At which biaxial strain in the (001) plane does the volume per atom of AgI (zinc blende) reach 35.73 Å³, within 0.05 Å³? PBE calculations in VASP answer this. Calculations are available only at -3, -1.5, 0, +1.5 and +3 %.

A first calculation at 0 % returns 36.34 Å³.

So far the result is too high. Because stretching a crystal usually gives it more volume, the search moves to -1.5 %. The result there is 36.07 Å³.

Drawing a straight line through the last two points puts the target near -3.4 %. At -3 %, the nearest available setting, the value is 35.76 Å³.

The value falls within the tolerance, and no further runs are needed.